# Static permittivity of Mg3ZnO4 (Pm-3m) as a function of pressure

This search varies the pressure for Mg3ZnO4 (Pm-3m). The target is a static permittivity of 11.1, give or take 0.2. The calculations use PBEsol in the unnamed code. The runs are limited to 0, 5, 10, 15 and 20 GPa.

The search begins with a run at 0 GPa, which gives 13.3.

The first run sat at the edge of the available settings. Its value came out too high. All remaining candidates lie on one side, and 10 GPa is next. It yields 11.1. The result lies within the tolerance. No further runs are needed.